## Searching crystals that contain carbon for a chosen band gap

The search ran over 13 crystals that contain carbon, looking for a band gap of 1.8 eV within 0.3 eV. Candidates were calculated one after another with r2SCAN+rVV10 in the unnamed code. Here is the mean nearest-neighbour distance for each candidate, as known from earlier calculations.

```
candidate           mean nearest-neighbour distance (Å)
CO2 (R-3c)                                       1.1601
AsH5C4SO4 (P-1)                                  1.2689
H5C4SNO4 (P-1)                                   1.2064
CS2 (R-3c)                                       1.5516
SiH9C3Cl (P2_1/m)                                1.2195
ScIn3C3 (P6_3/mmc)                               2.2716
ScAl3C3 (P6_3/mmc)                               2.0587
Si3Ge2Sn3C4 (P3m1)                               2.0653
Te2C (Cmce)                                      1.9091
ScGa3C3 (P6_3/mmc)                               2.0838
SiGe2C3 (P3m1)                                   1.9230
YC2 (I4/mmm)                                     1.6763
Ta2CN (Cmc2_1)                                   2.2293
```

We relied on a trend from earlier results for crystals that contain carbon: a larger mean nearest-neighbour distance mostly came with a smaller band gap.

The search began with SiH9C3Cl, at 6.4 eV. That was too high, so the next crystal had a larger mean nearest-neighbour distance. It was SiGe2C3, with 1.9230 Å, and it gave 1.7 eV. So this was the crystal we had been looking for.